**Search over biaxial strain in the (0001) plane for a target mean nearest-neighbour distance of Al2InN3 (P-3m1)**

Target: mean nearest-neighbour distance of Al2InN3 (P-3m1) equal to 2.0995 Å (tolerance 0.0030 Å). Varied: biaxial strain in the (0001) plane. Method: PBE, VASP 6.6.1. The permitted settings are -2, -1, 0, +1 and +2 %. No other values can be requested.

Starting value: 2.1122 Å at 0 %. -2 % is chosen next. The value so far is too high, and stretching a crystal usually moves its atoms apart. The run with -2 % gives 2.0867 Å. From the last two points, a straight line predicts the target at about -1.0 %. Running at -1 %, the nearest available value, gives 2.0994 Å. The result matches 2.0995 Å within the tolerance. The search ends after three runs.